Tuning the volume per atom of YAgPb (P-62m) by varying the share of Pb replaced by Si

I wanted to know at which share of Pb replaced by Si the volume per atom of YAgPb (P-62m) would come to 21.8 Å³, within 0.2 Å³. This was worked out with PBE calculations in VASP. Calculations could be done only for the settings 0, 33.3, 66.7 and 100 %, and no values between or beyond these were available.

At 0 %, the first calculation gave 25.1 Å³. The value from the first run was too high, and that run had been made at one end of the range of settings. This left only settings on one side, and of these 33.3 % was run next, giving 23.4 Å³.

A linear estimate from the last two runs put the target at about 65 %. The closest setting available was 66.7 %, and the run there gave 21.7 Å³. Since this lay within the tolerance, no further runs were needed, and three runs had been made in total.